The biaxial strain in its plane at which MoSeS (single layer) reaches a target mean nearest-neighbour distance

Which biaxial strain in its plane yields a mean nearest-neighbour distance of 2.438 Å (within 0.001 Å) for MoSeS (single layer)? We answer with r2SCAN calculations in GPAW 26.7.0. The set of possible settings consists of -2, -1, 0, +1 and +2 % and nothing in between.

At 0 %, the first calculation yields 2.445 Å.

We know that stretching a crystal usually moves its atoms apart. With the current value too high, this points to −2 %, which yields 2.432 Å.

Through the last two results, a straight line hits the target near −1.1 %. At −1 %, the nearest setting we can use, we get 2.438 Å.

We accept this result, since it falls within the tolerance around the target 2.438 Å. The search ends after three runs.